The aim is to find, among 13 crystals of space group P3, one with an effective electron mass of 0.461 mₑ to within 0.030 mₑ. I compute the effective electron mass for one candidate at a time using r2SCAN in VASP.

Earlier calculations give the minimum direct gap for each candidate, as summarised below.

| candidate | minimum direct gap (eV) |
|---|---|
| ScGaIn4N6 | 1.21 |
| Ba2SrSi6N2O12 | 5.58 |
| ZrSi2GeO8 | 5.30 |
| TiSi2GeO8 | 4.96 |
| K2SnBiAsS6 | 1.82 |
| Si3GeO8 | 5.51 |
| HfSi2GeO8 | 5.26 |
| Si2GeSnS8 | 1.48 |
| Na2SnBiAsS6 | 1.68 |
| Si2GePbO8 | 2.50 |
| Zn6Te4SeS | 1.26 |
| Si3CO8 | 6.43 |
| GaIn4BN6 | 0.61 |

I guide the selection by a trend seen in earlier results for crystals of space group P3: a larger minimum direct gap mostly comes with a larger effective electron mass.

For the first candidate, GaIn4BN6, the calculation gives 0.094 mₑ. The value lies below the target, so I select Si2GeSnS8, with a larger minimum direct gap of 1.48 eV. I find 0.328 mₑ. A linear estimate from the last two points gives a minimum direct gap of about 1.97 eV. I therefore calculate K2SnBiAsS6, with 1.82 eV the closest remaining, and get 0.606 mₑ. Too high. A crystal with a smaller minimum direct gap comes next, namely Na2SnBiAsS6 at 1.68 eV, which gives 0.454 mₑ. The value agrees with 0.461 mₑ within the tolerance, so this crystal is the answer to the search.